Looking for the right estimated Vickers hardness among crystals that contain indium

The search is for one of 11 crystals that contain indium with an estimated Vickers hardness of 6.8 GPa, give or take 0.3 GPa. Each candidate is calculated in turn with PBEsol in the unnamed plane-wave code.

Earlier calculations already give the bulk modulus of each candidate, as listed below.

\begin{tabular}{lr}
\hline
candidate & bulk modulus (GPa) \\
\hline
GaIn5As2P4 (P1) & 65.11 \\
Ga3In2As2P3 (R3m) & 69.12 \\
Al2GaIn2N5 (R3m) & 165.38 \\
Al2GaIn2P5 (R3m) & 77.07 \\
AlGaInN3 (Cm) & 172.41 \\
GaIn3SbP3 (R3m) & 61.28 \\
AlIn2AsP2 (P3m1) & 68.18 \\
Al3Ga2InP6 (P31m) & 82.82 \\
AlGa2In3As6 (P31m) & 60.69 \\
Al3GaInSb5 (R3m) & 50.72 \\
Ga3InN4 (Cm) & 170.57 \\
\hline
\end{tabular}

The choice is guided by a pattern seen earlier in crystals that contain indium. Those whose bulk modulus is higher mostly have a higher estimated Vickers hardness.

Our first calculation, for GaIn5As2P4, gives 4.9 GPa. That falls short of the target, which points to a higher bulk modulus. The choice is Al3Ga2InP6, with a bulk modulus of 82.82 GPa, and it comes out at 6.6 GPa. So this is the crystal we set out to find, and it took two runs to get there.